The aim is to find the biaxial strain in the (110) plane at which MnCo7 (P4/mmm) has a strain normal to the plane of -1.540 %, to within 0.200 %. Each trial setting is calculated with MEAM using LAMMPS. Runs are available at -2, -1, +1 and +2 % and at no other settings.

A first calculation at +1 % returns -0.784 %.

The value obtained so far is too high. Since a crystal that is stretched in a plane usually gets thinner across it, the next run uses +2 %, which gives -1.571 %.

The result is close enough to the target of -1.540 %, and no further runs are needed.

By interpolation, the setting for exactly -1.540 % lies at about +1.96 %.